# Crystals of space group P4/nmm screened for a target mean nearest-neighbour distance

Out of 8 crystals of space group P4/nmm, one with a mean nearest-neighbour distance of 2.426 Å is wanted, within 0.020 Å. The mean nearest-neighbour distance of each candidate is calculated separately, with PBE in VASP. Each candidate's mean atomic mass is already available and is shown in the table below.

```
candidate  mean atomic mass (u)
TiCu                      55.71
LiLaSO                    48.48
Al4CoNi                   37.59
KMgBi                     90.79
TaW                      182.39
AlAg                      67.43
LiZnN                     28.78
LuTiSi                    83.64
```

In earlier results for crystals of space group P4/nmm, the mean atomic mass and the mean nearest-neighbour distance mostly rise together, so that a higher mean atomic mass tends to mean a larger mean nearest-neighbour distance. The candidates are picked with this in mind.

The first candidate is TiCu, and its mean nearest-neighbour distance comes out at 2.606 Å. Since the value is too high, the next choice is LiZnN, with a lower mean atomic mass of 28.78 u. The result is 2.169 Å. From the last two results, a straight line reaches the target at a mean atomic mass of roughly 44.62 u. The remaining candidate closest to this is LiLaSO, at 48.48 u, and it gives 2.413 Å. This crystal meets the requirement, and the search ends here.